Which of 14 crystals that contain zinc has a band gap of 1.41 eV, within 0.06 eV? We calculate the band gap one candidate at a time with PBE in CP2K 2026.2. These calculations start from structures that we relax beforehand with PBEsol. We already know the mean atomic mass of all candidates, as the following table shows.

| candidate | mean atomic mass (u) |
|---|---|
| Zn5Te2S3 (C2) | 68 |
| Zn2Cd6Se5S3 (R3m) | 81 |
| La2TiZnO6 (P4/mmm) | 49 |
| ZnGeP2 (I-42d) | 50 |
| Zn3Pt3Sn2 (Pmm2) | 127 |
| Zn4CdSe5 (R3m) | 77 |
| MnZnTe2 (Pmmm) | 94 |
| Zn2SiSnO6 (R3) | 37 |
| MgZn2O3 (P6_3mc) | 34 |
| Zn5CdSe3S3 (Cm) | 64 |
| Zn3Au3GeSn (Pm) | 122 |
| Zn2TeSe (P-4m2) | 84 |
| ZnCo2Ge (Heusler) | 64 |
| Zn4Cd3Se3S4 (R3m) | 69 |

Earlier results for crystals that contain zinc show that those with a higher mean atomic mass mostly have a smaller band gap, and this guides the choice.

The first candidate is La2TiZnO6, and its band gap comes out at 0.00 eV. To bring the value up, we take MgZn2O3, a crystal with a lower mean atomic mass of 34 u. The result is 1.40 eV. This is the crystal in question, and the search ends after two runs.